### Selecting from crystals of space group Cmmm by density

Target: density of 9.73 g/cm³ ± 0.20 g/cm³ among 13 crystals of space group Cmmm. Candidates are calculated one by one with PET-OMat-S in UPET.

Already available for all candidates is the mean atomic mass:

```
candidate    mean atomic mass (u)
Zr3Nb2WN6                   60.61
Al3CoNi2                    42.88
Ti3TaO8                     37.71
Co3Cu                       60.09
Al4NiCuIr2                  76.83
TiTa4Al18W                  60.05
Mn2Ni2N                     48.25
Cd2Co2N                     71.34
NiCuF4                      33.04
Mn2Ni5Pt                    74.80
Mn3Co2PtGe6                 76.13
MnAu5                      173.30
Nb2WO8                      45.24
```

Among crystals of space group Cmmm, a higher mean atomic mass has mostly gone with a higher density in earlier results. The search uses this to pick candidates. The search starts at Mn3Co2PtGe6, which gives a density of 8.29 g/cm³. Too low, so a crystal with a higher mean atomic mass is next: Al4NiCuIr2 (mean atomic mass 76.83 u). It gives 9.65 g/cm³. The result is close enough to 9.73 g/cm³, and the search ends with this crystal.